Runs with PET-OMAD-S in UPET 0.3.1 determine at which share of S replaced by Se the lattice parameter a of K2S (antifluorite) comes to 7.6148 Å, within 0.0100 Å. Calculations are available only at 0, 25, 50, 75 and 100 %.

Starting at 75 %, the result is 7.5399 Å. The result falls short of the target, but one run cannot show the direction. A second run, at 50 %, yields 7.4741 Å. That step led away from the target. Reversing to 100 % gives 7.6123 Å. This is within tolerance of the target, 7.6148 Å, and the search ends after three runs.